We look for a crystal among 12 point defects in crystals that contain arsenic whose change in volume per atom is 1.71 %, to within 0.10 %. Each candidate is calculated in turn, using SevenNet-l3i5 in SevenNet. The table below gives the distance to the site's neighbours of each candidate, taken from earlier calculations.

\begin{tabular}{lrrr}
\hline
candidate & crystal structure & defect & mean distance to neighbours (Å) \\
\hline
In5AsP4 & R3m & 8.33\% Sn & 2.765 \\
Al2Ga3As5 & R3m & Zn-doped, cell of 30 atoms & 2.482 \\
Al2In2AsP3 & R3m & Cd-doped, cell of 32 atoms & 2.608 \\
Ca2Y2As2C & P-6m2 & 25\% Se & 3.020 \\
Al2Ga3As4P & R3m & 25\% S & 2.467 \\
Ge3As4 & P31c & O-doped, cell of 28 atoms & 2.022 \\
Al3Ga3As5P & P3m1 & Si-doped, cell of 48 atoms & 2.415 \\
Ga3AlAs4 & Pm-3m & Hg-doped, cell of 32 atoms & 2.856 \\
Ga2AsP & P-4m2 & 5\% Hg & 2.579 \\
Cu2As & P4/nmm & 25\% P & 2.561 \\
GaAlAs2 & P3m1 & Ti-doped, cell of 36 atoms & 2.503 \\
GaIn3Sb2As2 & Pm & 25\% Sn & 2.945 \\
\hline
\end{tabular}

For point defects in crystals that contain arsenic, earlier results link the distance to the site's neighbours and the change in volume per atom. Where the distance to the site's neighbours is larger, the change in volume per atom is mostly larger. This guides the selection.

We start with O-doped Ge3As4. The calculation gives −1.22 %. The result falls short of the target. So we choose Ga2AsP with 5% Hg, whose distance to the site's neighbours is larger at 2.579 Å. Its result is 1.10 %. A straight line through the last two results puts the target at a distance to the site's neighbours of about 2.725 Å. Of the crystals left, In5AsP4 with 8.33% Sn comes nearest with 2.765 Å, and it gives 2.31 %. The target is estimated at a distance to the site's neighbours of about 2.673 Å by a straight line through the last two points, and Cd-doped Al2In2AsP3, with 2.608 Å, is the closest remaining choice. It gives 1.27 %. After four runs, the screening stops without a suitable crystal. The wanted distance to the site's neighbours should lie between 2.608 Å and 2.765 Å, given the results and the rule that guided the search. No candidate left to try falls inside this window. The nearest value came from Cd-doped Al2In2AsP3, with 1.27 %.